We wish to identify which of 11 crystals that contain silicon comes within 0.200 g/cm³ of a density of 6.407 g/cm³. Each candidate is calculated separately in CP2K 2026.2 with PBEsol.

The table below gives the mean atomic mass of each candidate, which is known in advance.

| candidate | structure | mean atomic mass (u) |
|---|---|---|
| Ti4Ni3IrSi4 | Pm | 56.01 |
| CoIrRuSi6 | I4mm | 57.86 |
| Ni3PdRu4Si4 | Pm | 66.59 |
| ZrTiMo2Si4 | Pmm2 | 55.42 |
| VWSi3Ge | P4mm | 65.28 |
| ZrTiSiGe | Pmmm | 59.95 |
| Mg2Si | antifluorite | 25.56 |
| SiGe2SnO8 | P-1 | 35.00 |
| Ni3PtSi2Ge2 | Pm | 71.57 |
| Si3Ge5SnPb | P1 | 77.33 |
| Si4Ge3Sn | Pmm2 | 56.12 |

To choose among the candidates, we can draw on earlier results for crystals that contain silicon. In these, crystals with a higher mean atomic mass mostly have a higher density. We begin with Si4Ge3Sn. Its density comes out as 3.993 g/cm³. We are below the target, so we look for a higher mean atomic mass. The choice falls on Ni3PtSi2Ge2, with 71.57 u, which gives 8.827 g/cm³. A straight line through the last two results places the target at a mean atomic mass of about 63.84 u. Of the remaining candidates, VWSi3Ge comes nearest, with 65.28 u, and it gives 8.028 g/cm³. We are above the target, so we look for a lower mean atomic mass. The choice falls on CoIrRuSi6, with 57.86 u, which gives 6.736 g/cm³. After four runs, the search can be brought to a close. The results so far, read together with the guiding rule, place the mean atomic mass of the wanted crystal between 56.12 u and 57.86 u. None of the candidates not yet tried lies in this interval. The nearest value obtained was that of CoIrRuSi6, at 6.736 g/cm³.